The aim is to find the biaxial strain in the (001) plane at which Si3Ge3N8 (Pm) has a volume per atom of 11.49 Å³, to within 0.02 Å³. Calculations were carried out with PBEsol in VASP. Runs can be carried out at -1.5, -0.75, 0, +0.75 and +1.5 % and at no other settings.

The first run, at 0 %, gives 11.39 Å³.

So far the value is too low. It is known that stretching a crystal usually gives it more volume. The search therefore continues with +0.75 %, and the result is 11.49 Å³. The tolerance is satisfied with this run, which concludes the search after two runs.